Crystals of space group R3m that contain carbon screened by formation energy

Task: among 16 crystals of space group R3m that contain carbon, find one whose formation energy is −0.74 eV/atom, within 0.07 eV/atom. The formation energy comes from r2SCAN calculations in VASP, done one at a time.

Previous calculations provide the volume per atom for all candidates:

| candidate | volume per atom (Å³) |
|---|---|
| Ti4MoC2N3 | 9.9 |
| Hf4TiC2N3 | 11.5 |
| TiMoC | 12.7 |
| Ti3Mo2C2N3 | 10.0 |
| Al2Au2C3 | 13.4 |
| TiVCN | 9.3 |
| TiTaCN | 10.4 |
| Si8GeC | 18.4 |
| NbSi4C5 | 11.1 |
| Zr6GeSnC6 | 17.6 |
| TaAlSiC | 13.1 |
| WSiC2 | 11.6 |
| Si4Ge4SnC | 20.5 |
| TiNbCN | 10.4 |
| HfTiC | 14.7 |
| NbInCS | 18.3 |

For crystals of space group R3m that contain carbon, earlier results show that the formation energy is mostly higher where the volume per atom is larger. This helps in choosing which candidate to try. The first candidate is Hf4TiC2N3. Its formation energy comes out as −1.68 eV/atom. The value lies below the target, so the next candidate needs a larger volume per atom. Zr6GeSnC6, with 17.6 Å³, gives −0.21 eV/atom. The last two results, on a straight line, point to a volume per atom of about 15.4 Å³. Among those left, HfTiC is closest with 14.7 Å³. Its result is −0.77 eV/atom. That matches the target of −0.74 eV/atom, so this is the crystal sought. The search stops here.